The target was an effective electron mass of 1.3 mₑ, within 0.1 mₑ, and the candidates were 12 crystals of 5 elements. I calculated them one at a time with PBE in SIESTA 5.4.2. All structures had been relaxed with PBEsol first, and the calculations here were done on those. The band gap of each candidate was already known from earlier calculations:

```
candidate              band gap (eV)
Al3In3Sb2As3P (P31m)           0.577
BaSrZrTiO6 (F-43m)             2.388
Sr3TaAl3Si2O14 (P321)          4.670
LiMgAgC2O6 (R3)                2.495
CsKAgSbCl6 (P4/nmm)            1.258
Li3Mg2AgC4O12 (P1)             3.035
Sc2TaNbGe4O16 (C2)             2.933
MgAl3GaCdO8 (R3m)              3.201
Sc2AlGa4InO12 (P1)             2.664
Y2ScAlGaN5 (Cm)                0.989
Al3In3SbAs3P2 (P31m)           0.901
NaTaNbAgO6 (R3)                2.742
```

Among crystals of 5 elements, earlier results showed band gap and effective electron mass mostly rising together: a larger band gap usually meant a larger effective electron mass. This guided the choice. My first pick was Sc2AlGa4InO12, with a result of 0.3 mₑ. The result was below the target, so the next candidate needed a larger band gap. I chose Sr3TaAl3Si2O14 (4.670 eV), which gave 1.3 mₑ. That matched the target of 1.3 mₑ within the tolerance, which made this crystal the answer.